### Screening crystals that contain niobium by formation energy

Which of 13 crystals that contain niobium has a formation energy of -0.806 eV/atom, within 0.100 eV/atom? The formation energy is calculated for one candidate at a time with PBE in VASP.

The mean nearest-neighbour distance of each candidate is known from earlier calculations. The table lists it.

\begin{tabular}{lrr}
\hline
candidate & structure & mean nearest-neighbour distance (Å) \\
\hline
Ta3NbO10 & Amm2 & 1.880 \\
NbSi2C3 & Cmc2\_1 & 1.916 \\
Hf2TiNbO8 & C2/m & 2.032 \\
NbInS2O2 & Cmmm & 2.175 \\
TiNb5C5 & Cm & 2.133 \\
NbSe4 & P4/mcc & 2.593 \\
NbAlC2 & R-3m & 2.186 \\
Na2TaNbO6 & P4/m & 2.104 \\
TaNbO5 & Pmc2\_1 & 1.864 \\
TiTa2NbO8 & C2/m & 2.033 \\
TaNb3P3C & R3m & 2.416 \\
Nb2CN & P4/mmm & 2.223 \\
TaNb3O8 & C2/m & 2.028 \\
\hline
\end{tabular}

Earlier results for crystals that contain niobium show that a larger mean nearest-neighbour distance mostly goes with a higher formation energy. This guides the choice among the candidates.

The first candidate is TiTa2NbO8. Its formation energy comes out at -2.709 eV/atom.

The result lies below the target. Next is TaNb3P3C, with a larger mean nearest-neighbour distance of 2.416 Å. It gives -0.603 eV/atom.

Since this exceeds the target, the search moves to a smaller mean nearest-neighbour distance. Nb2CN has 2.223 Å and gives -0.821 eV/atom.

This crystal meets the target of -0.806 eV/atom. The search stops here.